# Control of mean nearest-neighbour distance in NaNiO2 (C2/m) by biaxial strain in the (001) plane

We seek the biaxial strain in the (001) plane for which the calculated mean nearest-neighbour distance of NaNiO2 (C2/m) equals 2.008 Å within 0.001 Å. All runs use PBEsol in VASP. Only the settings -1.5, -0.75, 0, +0.75 and +1.5 % can be computed.

We begin at -1.5 %, which yields 1.995 Å. So far the value is too low. It is known that stretching a crystal usually moves its atoms apart. The search therefore moves to -0.75 %, with the result 2.000 Å. From a linear estimate based on the last two runs, the target should be reached at roughly +0.45 %. The nearest available setting is +0.75 %, so the next run is made there. It gives 2.009 Å. This agrees with the target of 2.008 Å to within the tolerance, which ends the search after three runs.